## Finding the share of S replaced by Se that gives Cu2HgSiS4 (I-42m) a chosen density

For Cu2HgSiS4 (I-42m), the density depends on the share of S replaced by Se. We look for the setting that gives 5.424 g/cm³, within 0.050 g/cm³, using HSE06 in the unnamed code. Not every setting can be computed. The runs are limited to 0, 25, 50, 75 and 100 %.

At 0 %, the starting point, the value comes out as 5.149 g/cm³. The opening run, at one extreme of the settings, fell short of the target. Because of this, only settings on one side are left. We try 25 % next and obtain 5.429 g/cm³.

That value is near enough to the target, so we stop after two runs. For exactly 5.424 g/cm³, interpolation between the runs suggests a setting of about 24.6 %.